Which of these 11 crystals of space group P6_3/mmc has a mean nearest-neighbour distance of 3.0972 Å, within 0.0500 Å? I calculated the mean nearest-neighbour distance with WC in GPAW, one candidate at a time.

For each candidate the mean atomic mass is already known and given here.

| candidate | mean atomic mass (u) |
|---|---|
| GaInO3 | 46.5 |
| GaFe3 | 59.3 |
| ScGaO3 | 32.5 |
| AlInO3 | 38.0 |
| RbCl | 60.5 |
| PbTe | 167.4 |
| TiC | 29.9 |
| YCrGe3 | 71.8 |
| ZrAs | 83.1 |
| Mg3Au | 67.5 |
| HfC | 95.3 |

The choice follows a trend seen earlier among crystals of space group P6_3/mmc, where a higher mean atomic mass mostly goes with a larger mean nearest-neighbour distance.

For ZrAs, the first one I calculated, the mean nearest-neighbour distance is 2.6813 Å.

That is too low, so next is a crystal with a higher mean atomic mass: HfC, with 95.3 u. It gives 2.2098 Å.

The result for HfC moved away from the target, against the rule of thumb, so mean atomic mass is not all that counts. I continued the search. To bring the value up I chose PbTe, with a higher mean atomic mass (167.4 u). It gives 3.1316 Å.

This crystal is the match, and the search is finished after three runs.